## Tuning the minimum direct gap of GeO2 (rutile) by thickness of a film with (101) faces

Goal: a minimum direct gap of 2.24 eV for GeO2 (rutile), within 0.08 eV, set by thickness of a film with (101) faces. All runs are PBEsol calculations in the unnamed plane-wave code. Calculations can be set up at 4.8, 7.3, 9.7 and 12.1 Å and at no other settings.

The first run, at 4.8 Å, gives 3.39 eV. The first run already used a setting at the end of the range, and its value came out too high. That leaves only the settings on one side of it, so the next run uses 9.7 Å. It gives 1.76 eV. The runs at 4.8 Å and 9.7 Å bracket the target. At 7.3 Å, between them, the result is 2.25 eV. At 7.3 Å, with 2.25 eV, the target of 2.24 eV is met. The search took three runs.